This section searches 13 films that contain chlorine for an electron affinity of 2.817 eV, with a tolerance of 0.100 eV. We compute the electron affinity of one candidate after another with HSE06@PBE in GPAW 26.7.0. The crystal structures used here come from an earlier relaxation with PBEsol. The following table gives, for every candidate, the band gap known from earlier calculations.

| candidate | crystal structure | film | band gap (eV) |
|---|---|---|---|
| BiSeCl(001) | Pnma | 7.5 Å | 2.546 |
| CsCl(110) | CsCl type | 17.3 Å | 5.676 |
| Na2CdCl4(010) | Pbam | 11.8 Å | 5.229 |
| BaCl2(10-10) | P-62m | 6.9 Å | 6.670 |
| Na3Li3I2Cl4(110) | P2/m | 3.5 Å | 4.632 |
| AgCl(10-10) | wurtzite | 7.3 Å | 2.820 |
| BaSrCl4(101) | P4/mmm | 4.1 Å | 6.266 |
| Na2HCl(11-20) | R-3m | 3.7 Å | 4.440 |
| Mg3H2Cl4(100) | I4/mmm | 3.6 Å | 5.438 |
| Li4NCl(11-20) | R-3m | 7.2 Å | 2.487 |
| Cs2SnCl6(111) | Fm-3m | 6.0 Å | 4.345 |
| Na3Li2Cl5(001) | – | 14 Å, Li at the surface | 6.261 |
| Cs2TeCl6(111) | Fm-3m | 6.0 Å | 3.578 |

The choice of the next candidate follows a trend seen in earlier results for films that contain chlorine: a larger band gap mostly comes with a smaller electron affinity. The search starts with CsCl(110). Its electron affinity is 0.758 eV. We are below the target and move to BiSeCl(001), whose band gap of 2.546 eV is smaller. This gives 3.849 eV. A straight line through the last two results puts the target at a band gap of about 3.591 eV. Among the remaining candidates, Cs2TeCl6(111) comes nearest (3.578 eV), and it gives 2.969 eV. Since the result exceeds the target, the next candidate has a larger band gap. We take Cs2SnCl6(111) (4.345 eV) and find 3.517 eV. Against the rule of thumb, the result for Cs2SnCl6(111) moves away from the target. The band gap is thus only part of the picture, and we go on. Since the result exceeds the target, the next candidate has a larger band gap. We take Na2CdCl4(010) (5.229 eV) and find 2.781 eV. The result meets the target of 2.817 eV, so this crystal is the one sought.